The question was at which thickness of a film with (100) faces the density of states near the Fermi level of TaWN2 (Imm2) reaches 0.621 states/eV per atom, within 0.030 states/eV per atom. I answered it with PBE calculations in VASP 6.6.1. The setup allows runs at 4.4, 5.8, 7.3 and 8.8 Å, but not at any other setting.

The first run, at 8.8 Å, gave 0.364 states/eV per atom.

Because the starting run was at the edge of the settings and fell short, the candidates narrowed to one side. Running 5.8 Å gave 0.639 states/eV per atom. With that, the target of 0.621 states/eV per atom is met within the tolerance, and the search is done.